A target elastic constant C11 among crystals of space group I-4m2

The task is to find, among 10 crystals of space group I-4m2, one with an elastic constant C11 of 369.0 GPa, give or take 10.0 GPa. Each candidate is calculated in turn with PET-OMAD-S in UPET.

The volume per atom of every candidate is known from previous calculations. Here they are.

```
candidate    volume per atom (Å³)
SiGe4Sn                     24.04
Al3As2P                     22.04
BaMgAgGe2                   22.89
Al2GaN3                     10.78
Cd7Se2S5                    25.67
HfMoN                       13.16
YScAl2Ga4N8                 12.25
Al2InAsN2                   15.62
Ga5BiSb4                    29.11
Al7SbAs6                    23.71
```

Earlier results for crystals of space group I-4m2 show a pattern. Those with a larger volume per atom mostly have a lower elastic constant C11. That helps steer the search. Starting with Al7SbAs6, we get 114.9 GPa. That is too low, so the next candidate should have a smaller volume per atom. The choice is Al2GaN3, whose volume per atom is 10.78 Å³. It gives 368.0 GPa. This crystal matches 369.0 GPa closely enough. The search is over.